Crystals that contain lead with a given band gap

This entry searches 9 crystals that contain lead for a band gap of 0.957 eV within 0.100 eV. Each candidate is calculated in turn with PBE in GPAW 26.7.0. Structures used here come from an earlier relaxation with PBEsol.

The candidates and their mean atomic masses, known in advance:

```
candidate,mean atomic mass (u)
Ti4HgPbC2 (P-6m2),78
TaFePb2O6 (Fm-3m),75
NbPb2SbO6 (Pmm2),73
CrPb2TeSe2 (P3m1),125
Ga2HgPb2O6 (R-3m),77
SrHf2PbO6 (Pmm2),75
BaZr2PbO6 (I4mm),62
SnPbAs2 (I-42d),119
BaIrPbO4 (I4mm),86
```

The candidates are crystals that contain lead. Earlier results for crystals that contain lead indicate that a higher mean atomic mass mostly comes with a smaller band gap, and this guides which candidate is tried.

A first calculation for Ti4HgPbC2 yields 0.000 eV. The result falls short of the target. Next is BaZr2PbO6, whose mean atomic mass is lower at 62 u, and it gives 3.355 eV. A straight line through the last two results puts the target at a mean atomic mass of about 73 u. NbPb2SbO6 comes nearest among those left (73 u) and gives 0.687 eV. Search result: none. The expected mean atomic mass lies between 62 u and 73 u, according to the search rule and the values computed so far. None of the untried candidates has a mean atomic mass in this range. The closest value, 0.687 eV, belongs to NbPb2SbO6.